The aim is the share of Zr replaced by Ti that brings the lattice parameter c of ZrTe (WC type) to 3.8847 Å, within 0.0030 Å. Calculations with PET-OMat-S in UPET answer this. Calculations are available only at 0, 5.56, 12.5 and 25 %.

We start at 0 %, which gives 3.8896 Å.
With the first run at an end of the range and its value too high, the remaining candidates all lie on one side. 5.56 % comes next and yields 3.8759 Å.
The target of 3.8847 Å falls between the results for 0 % and 5.56 %, two adjacent settings, and no available setting reaches it within tolerance. The closest run is 0 %, giving 3.8896 Å. Straight-line interpolation puts the target at roughly 2.0 %.